## Finding the biaxial strain in the (0001) plane that gives GeSn4C3 (R3m) a chosen volume per atom

The task is to find the biaxial strain in the (0001) plane at which GeSn4C3 (R3m) has a volume per atom of 19.641 Å³, to within 0.030 Å³. The calculations use rev-vdW-DF2 in VASP. Only the following settings are available for runs: 0, +0.8, +1.6 and +2.4 %.

We begin at 0 % and obtain 19.032 Å³. Our current result is too low. We know that stretching a crystal usually gives it more volume, and this tells us to move to +0.8 %. There the value is 19.198 Å³. A straight line through the last two runs reaches the target at about +2.93 %. The nearest available setting is +2.4 %, which gives 19.643 Å³. Since this is within the tolerance, the search is finished after three runs.